The aim here is to find the biaxial strain in the (001) plane that gives HfSnTe4 (I-4) a minimum direct gap of 0.550 eV within 0.005 eV. All calculations were done with optB88-vdW in VASP. The crystal structures had been relaxed with PBE before these calculations. Only -2.4, -1.2, 0, +1.2 and +2.4 % can be used as settings.

A first run at 0 % results in 0.582 eV. The first result exceeds the target. To find out which way to go, I made a second run at +1.2 % and obtained 0.603 eV. The change went the wrong way. Turning to the other side, at -1.2 %, gives 0.551 eV. This is within the tolerance of the target, so I stopped the search here.

The following table gives the complete sequence of runs described above.

| strain (%) | minimum direct gap (eV) |
|---|---|
| 0 | 0.582 |
| 1.2 | 0.603 |
| -1.2 | 0.551 |